**Which of the films that contain aluminium has the required ionisation energy**

We look among 17 films that contain aluminium for one with an ionisation energy of 6.756 eV, to within 0.080 eV. Each candidate is calculated separately with PBE+D3(BJ) in CP2K. The structures used here were first relaxed with PBEsol. The tabulated values were then calculated on those fixed structures. The band gaps of the candidates, known from earlier calculations, are as follows:

\begin{tabular}{lrrr}
\hline
candidate & crystal structure & film & band gap (eV) \\
\hline
AlGaS3(010) & Cm & 3.6 Å & 1.4 \\
AlCuSe2(110) & I-42d & 5.9 Å & 0.7 \\
Al2Ga2InSb5(11-20) & R3m & 8.8 Å & 0.7 \\
AlGa2P3(100) & I-4m2 & 7.7 Å & 1.3 \\
AlN(10-10) & wurtzite & 5.4 Å & 2.6 \\
AlInP2(010) & Cm & 6.0 Å & 1.3 \\
Al2GaInO6(10-10) & P-3m1 & 11.0 Å & 1.7 \\
Na3AlGeSe(010) & Ima2 & 13.8 Å & 0.5 \\
Al2In3Sb4As(11-20) & R3m & 6.7 Å & 0.2 \\
AlGaInP3(010) & Imm2 & 4.0 Å & 1.7 \\
Al2GaInN4(010) & Cm & 6.4 Å & 1.7 \\
AlInO3(100) & C2/m & 6.3 Å & 2.6 \\
Al4SbAsP2(11-20) & R3m & 4.0 Å & 1.9 \\
Al2O3(001) & C2/m & 21.9 Å & 2.9 \\
AlInAg2Se4(100) & I-4 & 12.0 Å & 0.4 \\
AlGa4AsP4(100) & Imm2 & 3.9 Å & 1.8 \\
Al4InP5(11-20) & R3m & 5.9 Å & 0.5 \\
\hline
\end{tabular}

In earlier results for films that contain aluminium, candidates with a larger band gap mostly showed a higher ionisation energy. That trend guides the selection here.

1. First up is Na3AlGeSe(010), with a calculated ionisation energy of 2.678 eV.
2. Since the value is too low, the next choice is Al2O3(001), whose band gap of 2.9 eV is larger. It yields 6.771 eV.

This is close enough to the target, and the search among the candidates ends here after two runs.